## Finding the pressure that gives Sr2ZrHfO6 (Fm-3m) the wanted lattice parameter a

The aim here is to find the pressure at which Sr2ZrHfO6 (Fm-3m) has a lattice parameter a of 7.9708 Å, within 0.0100 Å. The calculations use PET-OMAD-S+D3(BJ) in UPET. The available runs cover 0, 5, 10 and 15 GPa, and nothing in between or beyond.

The search begins at 0 GPa, with a result of 8.1779 Å. So far the result is too high. We know that pressure usually shortens the lattice parameters, so the search moves to 10 GPa. That run gives 8.0355 Å. From the last two runs, a linear estimate gives roughly 14.5 GPa. The next run is at 15 GPa, the nearest available, and gives 7.9765 Å. This lands within the tolerance around the target of 7.9708 Å, so no further runs are needed.